For Al2PN (P3m1), the biaxial strain in the (0001) plane is sought at which the strain normal to the plane comes to 0.9 % (within 0.1 %). Calculations with PBEsol+D3(BJ) in SIESTA were used for this. Only a fixed set of settings can be used for the runs, namely -2, -1, +1 and +2 %.

A first calculation was made at +1 %, giving −0.7 %.

The value so far is too low. Since a crystal that is stretched in a plane usually gets thinner across it, the next run uses −1 %, which gives 0.5 %.

The linear estimate based on the last two points is about −1.7 %. Since −2 % is the nearest setting that can be used, it was run next and yields 1.0 %.

That lies within the tolerance, and no further runs were needed.